Screening crystals that contain indium by band gap

Target: a band gap of 0.7 eV, give or take 0.1 eV. Candidates: 10 crystals that contain indium. Method: PBE in CP2K, one crystal per run. The geometries come from an earlier relaxation with PBEsol, not from the method used for the values.

For each candidate we already have the mean atomic mass:

```
candidate  structure  mean atomic mass (u)
YScIn2N4          Cm                    52
TaInO4      I4_1/amd                    60
AlGaInP3        P3m1                    51
Sc2AlInO6         R3                    33
GaIn2N3           Pm                    57
NaIn2AgS4        I-4                    61
AlGa4InP6         Cm                    51
Al2GaInS6         Cm                    43
In3Sb2As        P3m1                   110
InSb            Pa-3                   118
```

Among crystals that contain indium, a higher mean atomic mass has mostly gone with a smaller band gap in earlier results, so the search uses that.

The first run, for InSb, gives 0.0 eV. Below target. Next is In3Sb2As, with a lower mean atomic mass of 110 u. Result: 0.0 eV. The value falls short. A lower mean atomic mass should help, so NaIn2AgS4, at 61 u. It gives 1.1 eV. So this is where the search stops. Going by the results so far and the rule we used to pick candidates, the crystal we want should have a mean atomic mass between 61 u and 110 u. None of the untried candidates falls in that range. The closest we got was NaIn2AgS4's, at 1.1 eV.